### NaYbSe2 (R-3m): setting the mean nearest-neighbour distance by strain along [1-100] under uniaxial stress

The question is which strain along [1-100] under uniaxial stress brings the mean nearest-neighbour distance of NaYbSe2 (R-3m) to 2.8526 Å, within 0.0020 Å. Calculations with PBE in VASP 6.6.1 answer it. Runs are possible only at -3, -2, -1 and 0 %.

The first run, at 0 %, gives 2.8862 Å. The value so far is too high. It is known that stretching a crystal usually moves its atoms apart. This points to −2 %. The run there gave 2.8640 Å.

The linear estimate from the last two runs is about −3.0 %. The closest setting on offer is −3 %. The result is 2.8540 Å. This matches the target within the tolerance. The search ends here.